My question here is simple: what pressure brings the mean nearest-neighbour distance of In2Cu (Amm2) to 2.7346 Å, give or take 0.0010 Å? To find out, I ran PBEsol calculations in VASP 6.6.1. I could only run the calculations at 0, 0.5, 1, 1.5 and 2 GPa, so the answer has to come from those settings.

I started at 1.5 GPa and got 2.7249 Å. So far the value was too low. It is well established that pressure usually brings the atoms closer together, so the next setting to try was 0.5 GPa, and it gave 2.7348 Å. This falls within the tolerance, and I stopped there. By interpolation between the runs, 2.7346 Å itself lies at about 0.520 GPa.